RPBE calculations in SIESTA 5.4.2 are run one candidate at a time to find which of 11 crystals of space group P4/mmm has a formation energy of -1.3050 eV/atom, within 0.1000 eV/atom. The table lists the mean atomic mass of each candidate, which is already known.

```
candidate	mean atomic mass (u)
RbLaHf2O6	67.74
HfTiC2	62.59
RbLaTi2O6	41.61
GaInSe2	85.62
HfTiCN	63.09
K2TaNbO6	44.80
RbLaZr2O6	50.28
TiCdSO2	44.87
NiPtRu2	113.98
ZrNbN2	53.04
Nb4Cu3Ir	94.31
```

Earlier results for crystals of space group P4/mmm show that those with a higher mean atomic mass mostly have a higher formation energy, and this guides the choice. For the first candidate, TiCdSO2, the result is -1.7476 eV/atom. Since the result is too low, ZrNbN2 is chosen for its higher mean atomic mass (53.04 u). It gives -1.3792 eV/atom. After two runs, the search ends with ZrNbN2, whose result of -1.3792 eV/atom meets the target of -1.3050 eV/atom.